Which of 12 crystals of space group F-43m has a density of 4.7 g/cm³, within 0.2 g/cm³? The density is calculated for one candidate at a time, with PBE in VASP 6.6.1.

Each candidate comes with a known mean atomic mass:

<table>
<tr><th>candidate</th><th>mean atomic mass (u)</th></tr>
<tr><td>Li5AsO</td><td>17.9</td></tr>
<tr><td>MoTeBr</td><td>101.2</td></tr>
<tr><td>MnZnCo4S8</td><td>43.8</td></tr>
<tr><td>Al5CuS8</td><td>32.5</td></tr>
<tr><td>Li2InAg</td><td>59.1</td></tr>
<tr><td>Li5SbO</td><td>24.6</td></tr>
<tr><td>LaTiAlPbO6</td><td>51.7</td></tr>
<tr><td>Li5BiO</td><td>37.1</td></tr>
<tr><td>SrNbTlWO6</td><td>66.5</td></tr>
<tr><td>MgAl4CdS8</td><td>35.8</td></tr>
<tr><td>ZrHfAlNi</td><td>88.8</td></tr>
<tr><td>LiTi4CuS8</td><td>37.0</td></tr>
</table>

The choice is guided by earlier results. In crystals of space group F-43m, a higher mean atomic mass mostly comes with a higher density. Candidate one is LaTiAlPbO6. Its calculated density is 7.3 g/cm³. The value is above the target. Next is Li5SbO, with a lower mean atomic mass of 24.6 u. It gives 2.4 g/cm³. Next comes a linear estimate: a mean atomic mass of about 37.3 u. That points to Li5BiO, whose mean atomic mass is 37.1 u. It gives 3.5 g/cm³. Draw a straight line through the last two results. It reaches the target near a mean atomic mass of 50.7 u. The closest remaining candidate is MnZnCo4S8 (43.8 u), which gives 4.6 g/cm³. The result matches 4.7 g/cm³ within the tolerance. The search among the crystals stops here.